I looked for a crystal among 8 crystals that contain indium whose band gap is 0.672 eV to within 0.030 eV, computing one at a time with PBEsol in Quantum ESPRESSO. The crystal structures used here were relaxed with PBE first. Each candidate's mean atomic mass is known in advance:

| candidate | structure | mean atomic mass (u) |
|---|---|---|
| In2O3 | Pbcn | 55.5 |
| InAg2Au | Heusler | 131.9 |
| ScGaInN3 | P-3m1 | 45.3 |
| InP | wurtzite | 72.9 |
| AlGa2InO6 | Cm | 37.7 |
| InN | wurtzite | 64.4 |
| AlInO3 | cubic perovskite | 38.0 |
| AlGa2InSe6 | R3 | 75.5 |

Among crystals that contain indium, those with a higher mean atomic mass have mostly had a smaller band gap in earlier results. That guides which candidate to try.

I started with InP. Its band gap comes out as 0.392 eV. As the value fell short of the target, In2O3, whose mean atomic mass is lower at 55.5 u, was calculated next and gave 0.664 eV. That is the one, so no further candidates need to be checked.